**Searching among crystals that contain nitrogen for a prescribed band gap**

Among 10 crystals that contain nitrogen, a crystal with a band gap of 0.24 eV within 0.04 eV is sought. The candidates are calculated one after another with r2SCAN in VASP.

The mean atomic mass is already known for each candidate and is listed in the following table.

```
candidate           mean atomic mass (u)
ZrHf2CN2 (P3m1)                     81.4
GaInN2 (P-6m2)                      53.1
Zr2HfCN2 (P3m1)                     66.8
Y2Sc2InN5 (Immm)                    45.3
HfNbMo2N4 (P4/mmm)                  64.9
Nb4CN2 (I4/mmm)                     58.8
Al2B4PN5 (C222)                     16.5
Zr3N4 (Fd-3m)                       47.1
Al2Ga4As3N3 (P3m1)                  50.0
Al5GaAs3P2N (Cm)                    42.1
```

In earlier results for crystals that contain nitrogen, crystals with a higher mean atomic mass were mostly found to have a smaller band gap, and this was taken into account in choosing the next candidate. The first crystal examined is Zr3N4, and its band gap is 0.97 eV. The value is too high, and HfNbMo2N4, having a higher mean atomic mass of 64.9 u, is therefore examined. It gives 0.00 eV. A straight-line estimate through the latest two results gives a mean atomic mass of about 60.5 u. Of the candidates not yet calculated, Nb4CN2 lies nearest, at 58.8 u, and yields 0.00 eV. The result lies below the target. Accordingly, GaInN2, whose mean atomic mass of 53.1 u is lower, is calculated next and gives 0.26 eV. This crystal is therefore the one that was sought, and the search was concluded after four runs.